This memo tracks a search on LuScSi2O7 (C2). The biaxial strain in the (001) plane is varied until the minimum direct gap is 4.504 eV within 0.020 eV. All runs use PBEsol in ABINIT 10.8.3. The calculations cover -3, -1.5, 0, +1.5 and +3 %. No other settings are available.

First run, at 0 %: 4.831 eV. Too high, and one point cannot show the trend. Second run at −1.5 %: 4.929 eV. Wrong direction. We move to the other side, to +3 %. Result: 4.492 eV. That meets the target of 4.504 eV within the tolerance. No further runs are needed. Between the runs, the interpolated setting for 4.504 eV is about +2.89 %.